At which biaxial strain in the (001) plane does the band gap of Mg2C3 (Pnnm) come to 2.00 eV, within 0.02 eV? Calculations with r2SCAN in the unnamed plane-wave code answer this. The accessible settings are limited to -3.6, -2.4, -1.2 and 0 %.

Starting at −2.4 %, the calculation gives 2.27 eV. The result is above the target. A second run at −1.2 % is needed to see which way to go, and it gives 2.13 eV. The last two runs, joined by a straight line, give an estimate of about −0.1 %. The next run is at 0 %, the nearest setting available, and gives 1.99 eV. The target of 2.00 eV is met within tolerance, and the search stops here.

Runs described above, in the order in which they were made:

<table>
<tr><th>strain (%)</th><th>band gap (eV)</th></tr>
<tr><td>−2.4</td><td>2.27</td></tr>
<tr><td>−1.2</td><td>2.13</td></tr>
<tr><td>0</td><td>1.99</td></tr>
</table>